Finding the pressure that gives Co3RuSi8 (Cmmm) a chosen volume per atom

Sought: the pressure at which Co3RuSi8 (Cmmm) has a volume per atom of 12.986 Å³, within 0.030 Å³. Calculations with PBEsol in CP2K. Calculations can be run at 0, 2.5, 5 and 10 GPa and at no other settings.

First run at 0 GPa gives 13.168 Å³. The result is too high, and pressure lowers the volume per atom. The search therefore continues with 5 GPa, giving 12.839 Å³. A straight line through the last two runs reaches the target at about 2.8 GPa. The nearest available setting, 2.5 GPa, gives 12.998 Å³. That matches 12.986 Å³ within tolerance, and the search stops here, after three runs.

Runs in chronological order:

| pressure (GPa) | volume per atom (Å³) |
|---|---|
| 0 | 13.168 |
| 5 | 12.839 |
| 2.5 | 12.998 |